For TaNbN2 (Pmm2), we searched for the pressure yielding a lattice parameter a of 2.8833 Å within 0.0007 Å, with each run calculated at the PBE level in CP2K. Runs can be carried out only at 0, 1.5, 3 and 6 GPa, with no intermediate settings.

The search starts at 3 GPa with a result of 2.8757 Å.

With the current value too low, the choice of the next setting follows from the fact that pressure usually shortens the lattice parameters. Accordingly, 1.5 GPa is calculated next and yields 2.8794 Å.

The linear estimate based on the last two runs is about −0.1 GPa, and the closest setting that can be used, 0 GPa, gives 2.8832 Å.

This value is within the tolerance, so the search ends after three runs.